Picking from crystals of the ReO3 type a crystal with the right Fermi velocity

I looked for one of 8 crystals of the ReO3 type with a Fermi velocity of 7.4 ×10⁵ m/s within 0.1 ×10⁵ m/s, calculating the candidates one by one with PBE in CP2K.

The candidates' volumes per atom, from calculations done earlier, are set out in this table:

```
candidate	volume per atom (Å³)
WSe3	30.208
MoS3	25.727
OsO3	13.177
ReO3	13.291
WS3	25.453
TcO3	13.403
MoSe3	30.418
MoO3	14.054
```

For crystals of the ReO3 type, previous results suggest that where the volume per atom is larger, the Fermi velocity is mostly lower. I let that guide the search. For ReO3, the first candidate, the Fermi velocity came out as 8.6 ×10⁵ m/s. That is too high, so the next candidate had a larger volume per atom: TcO3, at 13.403 Å³. It gave 7.4 ×10⁵ m/s. This crystal fits the target, so no further candidates needed checking.